Ionisation energy of ZrHf2Se4S2 (single layer) as a function of biaxial strain in its plane

For ZrHf2Se4S2 (single layer), which biaxial strain in its plane gives an ionisation energy of 5.98 eV, within 0.02 eV? Each run is an HSE06@PBE calculation in GPAW 26.7.0. The geometries come from an earlier relaxation with PBE. Only the following settings are available: -2, -1, 0, +1 and +2 %.

First run: +1 %, giving 6.28 eV. Too high. A single run cannot tell which way to go. The next run is at +2 %: 6.37 eV. From the last two runs, a straight line puts the target at about -2.3 %. At -2 % the value is 5.98 eV. The tolerance is met. The search stops here.